Aim: a crystal among 10 crystals of space group P-6m2 with an elastic constant C44 of 161.80 GPa, within 6.00 GPa. Method: PET-MAD-S 1.6 in UPET, one candidate at a time. From earlier calculations I already have the mean nearest-neighbour distance for every candidate:

```
candidate   mean nearest-neighbour distance (Å)
Ta2Nb3C5                                 2.2685
Cs3HBr2                                  3.4863
TiNb5N6                                  2.1912
ZrNbRuC                                  2.3668
MgCdSe2                                  2.6339
Zr3HfNb4N8                               2.2332
CuPd2Sb                                  2.6238
MgZnGeSb2                                2.6487
TaMo2CN2                                 2.2002
Mg2IBr3                                  2.6346
```

For crystals of space group P-6m2, earlier results show the mean nearest-neighbour distance and the elastic constant C44 mostly moving in opposite directions: a larger mean nearest-neighbour distance, a lower elastic constant C44. I choose the candidates with this in mind. My first calculation is for CuPd2Sb. It gives 43.83 GPa. Too low. The next candidate has a smaller mean nearest-neighbour distance: TiNb5N6 (2.1912 Å). The result is 169.42 GPa. Linear estimate from the last two results: the target at a mean nearest-neighbour distance near 2.2174 Å. The closest remaining candidate is Zr3HfNb4N8, with 2.2332 Å, and it yields 160.64 GPa. This is the crystal sought. The search is complete.